# Notes on biaxial strain in the (010) plane and the target mean nearest-neighbour distance of In4Sb3P (Cm)

The mean nearest-neighbour distance of In4Sb3P (Cm) should come to 2.6682 Å (tolerance 0.0020 Å). The biaxial strain in the (010) plane is varied, and each setting is calculated with PET-OMAD-S+D3(BJ) in UPET 0.3.1. Calculations are limited to 0, +0.8, +1.6 and +2.4 %.

Starting at +2.4 %, the calculation gives 2.6808 Å.

So far the value is too high. Known from physics: stretching a crystal usually moves its atoms apart. Next run uses +1.6 % and gives 2.6725 Å.

The last step went the right way but not far enough. Further on, at +0.8 %, the value is 2.6632 Å.

Between +0.8 % and +1.6 % the result passes 2.6682 Å, yet both miss the tolerance. There is no setting in between. Best available: +1.6 %, giving 2.6725 Å. By a straight line between the two, the target would be reached at roughly +1.23 %.